PET-OMAD-S calculations in UPET 0.3.1 are used to identify, among 10 crystals of three elements, a crystal whose maximum zone-centre phonon frequency without LO shift equals 664 cm⁻¹ within 10 cm⁻¹. One candidate is calculated at a time.

For each candidate, the mean nearest-neighbour distance obtained in earlier calculations is summarised in the table below.

| candidate | structure | mean nearest-neighbour distance (Å) |
|---|---|---|
| SrNbO3 | cubic perovskite | 2.1766 |
| Cd3WS6 | Fm-3m | 2.5658 |
| Ga4SbP3 | R3m | 2.3812 |
| NbCu3Se4 | P-43m | 2.4298 |
| ScAlN2 | P3m1 | 1.9405 |
| AlRh2W | P4/mmm | 2.6058 |
| In4As3P | Pm | 2.5933 |
| SrAs2O6 | P-31m | 1.9401 |
| Co4Si3Ge | R3 | 2.3122 |
| SrAl2Ga2 | Imm2 | 2.7236 |

In previous results for crystals of three elements, the mean nearest-neighbour distance and the maximum zone-centre phonon frequency without LO shift tend to move in opposite directions, so a larger mean nearest-neighbour distance is taken to indicate a lower maximum zone-centre phonon frequency without LO shift when candidates are selected.

The search begins with SrNbO3, for which a maximum zone-centre phonon frequency without LO shift of 612 cm⁻¹ is calculated.

Since this result is too low, a crystal with a smaller mean nearest-neighbour distance is selected next: ScAlN2, with 1.9405 Å, which gives 666 cm⁻¹.

This crystal is therefore the one sought, and the search was ended after two runs.